For NbS2 (single layer), we look for the share of S replaced by Se at which the work function comes to 5.516 eV, allowing 0.030 eV either way. We use PBE in VASP for each calculation. Keep in mind that the structures were first relaxed with PBEsol, and only then were the values calculated with another method. Only the settings 0, 37.5, 62.5, 75 and 100 % can be used for the runs, so we have to pick from this list.

The first run, at 62.5 %, gives 5.680 eV. Since the value is too high and we do not yet know which way to go, we add a run at 37.5 %, which gives 5.814 eV.

The linear estimate from the last two runs is about 93 %. The closest setting we can use is 100 %, which gives 5.502 eV. This falls within the tolerance, so the search is finished.